The thickness of a hydrogen-capped film with (11-20) faces is varied until the electron affinity of SiC (wurtzite), calculated with r2SCAN in GPAW, lies within 0.02 eV of 1.87 eV. The choice is limited to 4.6, 6.2, 7.7 and 9.2 Å, since runs are possible only there.

The first result, at 9.2 Å, is 2.00 eV.

At the first setting, which lies at one end of those available, the value is too high. It follows that the next candidate is 7.7 Å. This run gives 1.86 eV.

That lies close enough to the target of 1.87 eV, and the search stops here.